### Finding the strain along [100] under uniaxial stress that gives MnCo7 (Cmm2) the right density

This search looks for the strain along [100] under uniaxial stress that brings the density of MnCo7 (Cmm2) to 8.658 g/cm³, to within 0.006 g/cm³, using MEAM in LAMMPS. Runs are available at 0, +1, +2 and +3 % and at no other settings.

At +2 %, the opening run comes out at 8.675 g/cm³.

So far the result is too high. Physics offers a guide here: stretching a crystal usually lowers its density. Following that hint, the next run uses +3 % and yields 8.644 g/cm³.

Settings +2 % and +3 % sit next to each other in the available range, and the target of 8.658 g/cm³ falls between their results. Neither is close enough to count, however. The best that can be offered is +3 %, which gives 8.644 g/cm³, together with a linear estimate of about +2.5 % for where the target would be reached.